## Controlling the volume per atom of AlGa5AsP5 (Cm) with the pressure

Runs with LDA in VASP were used to locate the pressure at which the volume per atom of AlGa5AsP5 (Cm) equals 20.14 Å³ to within 0.02 Å³. Calculations can only be done at 0, 0.5, 1 and 1.5 GPa.

Starting at 0 GPa, the result is 20.27 Å³. So far the value is too high. The next setting follows from the fact that pressure lowers the volume per atom, which points to 1 GPa. Its result is 20.03 Å³. Drawing a straight line through the last two results gives roughly 0.54 GPa. The next run is at 0.5 GPa, the nearest available setting, and gives 20.15 Å³. With this result inside the tolerance, the search is complete after three runs.